The question is at which strain along [001] under uniaxial stress the effective hole mass of Ag2O3 (Fdd2) reaches 3.432 mₑ. A tolerance of 0.010 mₑ is allowed. Calculations with PBE in VASP 6.6.1 answer it. The search is limited to the settings 0, +0.8, +1.6 and +2.4 %.

A run at 0 % comes first. It returns 3.374 mₑ. An extreme setting was tried first. The value there is too low. Only one direction is left open. Setting +1.6 % is run next. It yields 3.457 mₑ. A linear estimate puts the target at about +1.12 %. The closest setting we can use is +0.8 %. This yields 3.405 mₑ. The target 3.432 mₑ lies between the results for +0.8 % and +1.6 %. No setting exists between these two. Neither result is within the tolerance. The best available is +1.6 %, giving 3.457 mₑ. A line through both results meets the target at roughly +1.22 %.